Among 12 crystals that contain tin, the one with a formation energy of -0.2124 eV/atom, within 0.0400 eV/atom, was sought. The formation energy was calculated for one candidate at a time at the AM05 level with Quantum ESPRESSO 7.5.

For each candidate, the mean atomic mass is already known and is given in the table below.

| candidate | structure | mean atomic mass (u) |
|---|---|---|
| Si3Sn5 | Cm | 84.73 |
| AgAu2Sn | P-6m2 | 155.13 |
| Li2HgSn | F-43m | 83.30 |
| HfSnS4 | Cmmm | 70.91 |
| ZrSnS4 | Cmmm | 56.36 |
| Au2SnBi | P-6m2 | 180.41 |
| Au2PdSn | P-6m2 | 154.77 |
| Sc3SnC | Pm-3m | 53.12 |
| Na2HgSn | F-43m | 91.32 |
| TiSnO4 | F-43m | 38.43 |
| Ag2HgSn | F-43m | 133.76 |
| Sc3GeSn | Pm-3m | 65.24 |

For crystals that contain tin, earlier results indicate that the formation energy is mostly higher when the mean atomic mass is higher. This relation was applied in selecting the candidates.

For TiSnO4, the first candidate, the formation energy was calculated as -2.1266 eV/atom. As the value was too low, Au2SnBi was taken next because of its higher mean atomic mass of 180.41 u. A value of -0.1010 eV/atom was obtained. A crystal with a lower mean atomic mass was required, since the result was too high. For AgAu2Sn, with 155.13 u, the calculation yielded 0.0157 eV/atom. With AgAu2Sn, the result departed from the target despite the rule of thumb, so the mean atomic mass is evidently not decisive on its own. The search was then continued. Since the value exceeded the target, Ag2HgSn, with a lower mean atomic mass of 133.76 u, was calculated next, yielding 0.0952 eV/atom. Contrary to expectation, the value obtained for Ag2HgSn lies further from the target, showing that the mean atomic mass alone does not govern the outcome. The search was continued. As the value was too high, Na2HgSn was taken next because of its lower mean atomic mass of 91.32 u. A value of -0.2049 eV/atom was obtained. Since this result lies within the tolerance, the search was concluded with this crystal.